At which isotropic strain does the volume per atom of GaN (wurtzite) reach 11.09 Å³, within 0.02 Å³? I answer this with r2SCAN calculations in the unnamed code. The settings I can compute are limited to -1.95, -0.87, -0.69, 0, +1.3, +3.14, +4.11 and +5.67 %.

The first run, at 0 %, gives 11.37 Å³. So far the result is too high. Because a stretched lattice has more volume per atom, the next run used -0.87 %. It gives 11.08 Å³. The value is close enough to 11.09 Å³, so I end the search after two runs. By interpolation, the setting for exactly 11.09 Å³ is about -0.840 %.